**Which of the crystals of three elements has the wanted shear modulus?**

The task is to find which of 11 crystals of three elements has a shear modulus of 40.72 GPa, within 3.00 GPa. For this, the shear modulus of one candidate after another is calculated with MACE-MPA-0, using MACE 0.3.16.

The table below gives the volume per atom for each candidate, as obtained in earlier calculations.

| candidate | volume per atom (Å³) |
|---|---|
| Co3NiTe4 (P2/m) | 18.004 |
| Ga3RuC4 (Immm) | 10.963 |
| YSc2Sb3 (Immm) | 27.050 |
| TaNb3P4 (C2) | 15.514 |
| Si3SnC4 (P-43m) | 11.766 |
| CoNi6Pd (P4/mmm) | 11.568 |
| Al2SnO5 (Cmcm) | 11.284 |
| Hf3Ta5N8 (Amm2) | 10.986 |
| Li4HgP2 (R-3m) | 19.236 |
| ZrHfSi2 (Pmc2_1) | 17.295 |
| CsBiO2 (R-3m) | 20.648 |

The choice of candidates can be guided by earlier results for crystals of three elements. In those, the shear modulus was mostly lower when the volume per atom was larger.

The search is started with Hf3Ta5N8. Its shear modulus comes out as 161.36 GPa. A larger volume per atom should bring the value down, so YSc2Sb3 is chosen, with 27.050 Å³. Its result is 38.22 GPa. This crystal is therefore the one that was looked for, and the search is complete.